### Finding a target electron affinity among films with (11-20) faces that contain sulfur

Among 12 films with (11-20) faces that contain sulfur, we want one whose electron affinity is 1.8 eV, within 0.1 eV. The electron affinity is calculated for each candidate in turn, with HSE06 in VASP 6.6.1. Structural relaxation was done separately and earlier, with PBE.

From earlier calculations, the candidates have the following values of band gap:

```
candidate          crystal structure                   film  band gap (eV)
ZnAlInS4(11-20)                  R3m                  7.9 Å          2.460
CdHgSeS(11-20)                   R3m                  4.3 Å          2.418
ZnBe3Te2S2(11-20)                R3m                  9.6 Å          2.591
Cu3AuSO(11-20)                   R3m                 13.1 Å          2.174
MnCdS2(11-20)                    R3m                  6.1 Å          2.100
GaInS3(11-20)                    R3c                 12.9 Å          2.455
MgPbSeS(11-20)                   R3m                  4.0 Å          3.296
Li2Ga2Se3S(11-20)                  –  8 Å, S at the surface          2.362
KYS2(11-20)                     R-3m                  8.1 Å          3.537
Pb4SeS3(11-20)                  R-3m                 10.7 Å          0.714
CrCuS2(11-20)                    R3m                  7.0 Å          0.885
SnPb2Se2S(11-20)                P3m1                  8.6 Å          1.540
```

The choice is guided by earlier results for films with (11-20) faces that contain sulfur, where a larger band gap usually came with a smaller electron affinity.

Our first run is on MgPbSeS(11-20), which gives 2.6 eV. The result is above target, so a larger band gap is called for. KYS2(11-20) has 3.537 eV and comes out at 1.8 eV. The search is done, since this crystal is the match. Total: two runs.